The task is to find the biaxial strain in the (001) plane at which CaF2 (fluorite) has a volume per atom of 13.222 Å³, to within 0.030 Å³. Each run uses PBE+D3(BJ) in Quantum ESPRESSO. Runs can only be done at -3, -2, -1 and 0 %. Nothing in between is available.

At 0 %, the first calculation yields 13.615 Å³. So far the result is too high. It is known that stretching a crystal usually gives it more volume. This points to -1 % as the next setting, and it gives 13.418 Å³. A straight line through the last two runs reaches the target at about -2.0 %. The nearest available setting is -2 %, which gives 13.225 Å³. This lies within the tolerance, and the search ends.

The table lists all runs described above, in the order in which they were made.

```json
[
  {"strain (%)": 0, "volume per atom (Å³)": 13.615},
  {"strain (%)": -1, "volume per atom (Å³)": 13.418},
  {"strain (%)": -2, "volume per atom (Å³)": 13.225}
]
```